The band gap of AlN (wurtzite) depends on the strain along [11-20] under uniaxial stress. Which strain along [11-20] under uniaxial stress gives 4.41 eV, within 0.01 eV? rev-vdW-DF2 calculations in CP2K are used to find out. Runs are available only at -2.25, -1.5, -0.75 and 0 %.

Run 1 at -1.5 % gives 4.47 eV.

Too high. A second run at -0.75 % shows which way to go. It gives 4.42 eV. This meets the target of 4.41 eV. No further runs.